### Tuning the elastic constant C13 of SiGe (wurtzite) by adjusting the biaxial strain in the (0001) plane

The question here is at which biaxial strain in the (0001) plane the elastic constant C13 of SiGe (wurtzite) reaches 19.7 GPa, within 0.5 GPa. We answer it with PBEsol calculations in Quantum ESPRESSO 7.5. Only the settings 0, +1.2, +2.4 and +3.6 % were available for the runs.

The initial setting is 0 %, and it gives 29.0 GPa. Since the value from the first run is too high and that run already used the end of the range, every remaining candidate lies on one side. The next candidate, +1.2 %, gives 24.5 GPa. From a straight line through the latest two values, the target falls at roughly +2.5 %. Running the nearest setting, +2.4 %, gives 22.9 GPa. The change was in the right direction but too small, so we go on to +3.6 % and obtain 19.7 GPa. This is within the tolerance, and the search ends with four runs in total.